Here is the search for a maximum zone-centre phonon frequency without LO shift of 174.1 cm⁻¹, within 20.0 cm⁻¹, among 11 crystals of three elements. The maximum zone-centre phonon frequency without LO shift was calculated for one candidate at a time, with r2SCAN in VASP. The table below gives the mean nearest-neighbour distance for each candidate, taken from earlier calculations.

<table>
<tr><th>candidate</th><th>structure</th><th>mean nearest-neighbour distance (Å)</th></tr>
<tr><td>GaAlAs2</td><td>P-4m2</td><td>2.455</td></tr>
<tr><td>Ca3BiCl3</td><td>Pm-3m</td><td>3.002</td></tr>
<tr><td>Hg4Te3Se</td><td>P-43m</td><td>2.766</td></tr>
<tr><td>SiGe2Pb</td><td>P-4m2</td><td>2.514</td></tr>
<tr><td>AgAu2Pt</td><td>F-43m</td><td>2.803</td></tr>
<tr><td>ZrHf2O6</td><td>Immm</td><td>2.181</td></tr>
<tr><td>BaBe2P2</td><td>I4/mmm</td><td>2.459</td></tr>
<tr><td>ScInTe2</td><td>R-3m</td><td>3.061</td></tr>
<tr><td>ZrMoSi</td><td>Pnma</td><td>2.600</td></tr>
<tr><td>MgAlRh2</td><td>Heusler</td><td>2.616</td></tr>
<tr><td>Si3SnO8</td><td>Pmmm</td><td>1.800</td></tr>
</table>

Within crystals of three elements, earlier results point to a lower maximum zone-centre phonon frequency without LO shift for those with a larger mean nearest-neighbour distance in most cases, so I used that as a guide.

I started with SiGe2Pb, which came out at 358.9 cm⁻¹. Being above the target, this pointed towards a larger mean nearest-neighbour distance, so I took Hg4Te3Se next, with a mean nearest-neighbour distance of 2.766 Å, and got 145.4 cm⁻¹. That is too low, so the next candidate had a smaller mean nearest-neighbour distance: MgAlRh2, at 2.616 Å. It gave 346.1 cm⁻¹. I've come to the end of the search without finding a match. Going by the results so far and the rule we've been searching by, the crystal we want should have a mean nearest-neighbour distance between 2.616 Å and 2.766 Å, but none of the candidates I haven't yet tried falls in that range. Over three runs in all, the nearest I got was Hg4Te3Se, at 145.4 cm⁻¹.